The target for LiFeP (P4/nmm) is a maximum zone-centre phonon frequency without LO shift of 423 cm⁻¹, within 2 cm⁻¹. The setting to find is the strain along [001] under uniaxial stress, and PET-MAD-S 1.6 calculations in UPET 0.3.1 are used for it. Calculations can be done at -3, -1.5, 0, +1.5 and +3 % and at no other setting.

At +3 %, the result is 405 cm⁻¹. Too low on the first run, at the edge of the range. Only one direction is left to search. With +1.5 %, the result is 410 cm⁻¹. The last two runs, joined by a straight line, point to about -2.4 %. So the next run is at -3 %, the nearest setting available, and it gives 428 cm⁻¹. A straight line through the last two runs reaches the target at about -1.8 %. The nearest available setting is -1.5 %, which gives 416 cm⁻¹. The search ends without a match. The target of 423 cm⁻¹ falls between the results for -3 % and -1.5 %, two neighbouring settings, and neither result is close enough. -3 % comes nearest with 428 cm⁻¹. Interpolating linearly puts the target at about -2.4 %.

All runs described above, in the order they were made:

```
strain (%)  max. phonon at Γ, no LO shift (cm⁻¹)
3                                            405
1.5                                          410
-3                                           428
-1.5                                         416
```